Which of 10 crystals of four elements has a Debye temperature of 761 K, within 20 K? We calculate the Debye temperature for one candidate at a time. Each run uses PBEsol in VASP. The table below lists the candidates with their known mean atomic mass.

| candidate | structure | mean atomic mass (u) |
|---|---|---|
| Y2ScInN4 | C2/m | 49.20 |
| Si3GeSn2N8 | R3m | 36.17 |
| YSc2AlN4 | Cmmm | 32.73 |
| BaTaSbO6 | P312 | 59.56 |
| In2AgAsSe2 | I-4m2 | 95.06 |
| AlGa2Sb2P | I-4m2 | 73.49 |
| MgAlSe2I | P2/m | 67.23 |
| Zr4CoIr3Sb4 | P-43m | 123.96 |
| Rb2K2Br2O | I4/mmm | 60.71 |
| Cd2HgTe2Se | I-4m2 | 126.60 |

We know something about crystals of four elements from earlier results. When their mean atomic mass rises, their Debye temperature mostly falls. So a candidate with a higher mean atomic mass likely has a lower Debye temperature.

The first calculation is for MgAlSe2I. It gives 226 K. We are below the target. Next is YSc2AlN4, with a lower mean atomic mass of 32.73 u. Its result is 776 K. The target of 761 K is met by YSc2AlN4, with 776 K. In total we made two runs.